At which strain along [0001] under uniaxial stress does the lattice thermal conductivity at 300 K of GaN (wurtzite) reach 210 W/(m K), within 1 W/(m K)? Calculations with PET-OMat-S in UPET answer this. Calculations can be done for -3, -2, -1 and 0 % and for no other setting.

A run at 0 % comes first. It gives 189 W/(m K). The first run at an extreme setting gave a value that was too low. This leaves settings on one side only. We therefore try −2 %. The result is 210 W/(m K). The tolerance is met, so the search ends. It took two runs in total.